### A target volume per atom among crystals of space group Pmmm

Using CP2K 2026.2 with PBEsol, volume per atom is calculated candidate by candidate to find which of 12 crystals of space group Pmmm reaches 18.083 Å³ within 0.200 Å³.

Each candidate's mean atomic mass, available beforehand, is tabulated below.

```
candidate,mean atomic mass (u)
TiTaAl2,71
TiNbSiGe,60
CrW3O12,50
ScInN2,47
Ta3NbGe4,116
W3MoO12,52
HfTiSi2,71
Si2SnPbO8,43
PtGe3S4,68
Pb4TeSeS2,137
Ta3NbP4,95
NbCoAgRh,91
```

Earlier results for crystals of space group Pmmm indicate that those with a higher mean atomic mass mostly have a larger volume per atom, which is used to guide the search. The calculation for HfTiSi2 comes first and returns 15.759 Å³. Since the value is too low, NbCoAgRh is tried next, having a higher mean atomic mass of 91 u. It yields 14.216 Å³. The result for NbCoAgRh moved away from the target, against the rule of thumb, so mean atomic mass is not the only factor. The search continues. A higher mean atomic mass is needed, and Ta3NbGe4 (116 u) is calculated next, returning 17.911 Å³. This identifies the crystal sought, which concludes the search.